For Pt2SiGe (Pmn2_1), the pressure is sought at which the density comes to 13.286 g/cm³, with a tolerance of 0.060 g/cm³. Each run is a MACE-MPA-0 calculation in MACE. Calculations are available only at 0, 5, 10 and 20 GPa.

Beginning at 5 GPa, the calculation returns 13.114 g/cm³.

It is known that pressure raises the density. Given a result that is too low, the search continued with 10 GPa, which gave 13.412 g/cm³. No available setting meets the tolerance. The results for 5 GPa and 10 GPa, which are neighbours, bracket the target of 13.286 g/cm³ without reaching it. Of the two, 10 GPa comes closest at 13.412 g/cm³. Linear interpolation places the target at about 7.9 GPa.